## Tuning the lattice parameter c of Se (P3_221) by share of Se replaced by Sb

This page records a search for the share of Se replaced by Sb that brings the lattice parameter c of Se (P3_221) to 5.03 Å (tolerance 0.01 Å), using PET-OMat-S+D3(BJ) as implemented in UPET 0.3.1. Results can be obtained at 0, 3.7, 5.56 and 11.11 %, but not at intermediate or further settings.

Starting at 5.56 %, the calculation returns 5.10 Å. This is above the target. Since a single run does not show which direction to take, a second run is made at 11.11 %, giving 5.17 Å.

Fitting a straight line to the two most recent points suggests about 0.0 %. The closest setting that can be used is 0 %, where the result is 5.03 Å. As this lies within the tolerance around the target value, 5.03 Å, the search stops here after three runs.